Hf3Ge3N8 (P-6): locating a target in-plane stress as a function of biaxial strain in the (0001) plane

For Hf3Ge3N8 (P-6), the biaxial strain in the (0001) plane yielding an in-plane stress of -4.6 GPa to within 0.5 GPa is sought. PBEsol calculations with VASP 6.6.1 are used for this purpose. Calculations were restricted to -2, -1, +1 and +2 %.

An initial run at +1 % yields 2.7 GPa. -2 % was tried next, because the value so far was too high and more stretching needs more tensile stress. It gave -4.6 GPa. The target of -4.6 GPa is thus met within the tolerance, and no further runs were required.